This part looks for a crystal among 10 crystals of four elements whose volume per atom is 27.0 Å³, with a tolerance of 0.7 Å³. Candidates are calculated one after the other with LDA, using SIESTA 5.4.2.

The mean atomic mass of each candidate is already known and is listed in the table below.

```json
[
  {"candidate": "KGaSeO (Pmm2)", "mean atomic mass (u)": 50.9},
  {"candidate": "Ga3InSe3S (P3m1)", "mean atomic mass (u)": 74.1},
  {"candidate": "Ge2SbPTe5 (P3m1)", "mean atomic mass (u)": 104.0},
  {"candidate": "ZrTi2CoSi4 (Pmm2)", "mean atomic mass (u)": 44.8},
  {"candidate": "BaSr3BiSb (Imm2)", "mean atomic mass (u)": 121.8},
  {"candidate": "CaMgC2O6 (R-3)", "mean atomic mass (u)": 18.4},
  {"candidate": "Ni2Ir2SiGe3 (Pm)", "mean atomic mass (u)": 93.5},
  {"candidate": "ZnPbSbAs (I2_12_12_1)", "mean atomic mass (u)": 117.3},
  {"candidate": "Li2CdGeO4 (Pmn2_1)", "mean atomic mass (u)": 32.9},
  {"candidate": "Ba2MgWS6 (Fm-3m)", "mean atomic mass (u)": 67.5}
]
```

For crystals of four elements, previous calculations suggest that a higher mean atomic mass usually goes together with a larger volume per atom. The search made use of this trend.

The first calculation is for Ba2MgWS6 and gives 21.9 Å³. This is too low, so the next candidate has a higher mean atomic mass: Ge2SbPTe5, with 104.0 u. It gives 26.8 Å³. This matches the target of 27.0 Å³ within the tolerance, so the search among the crystals ends here.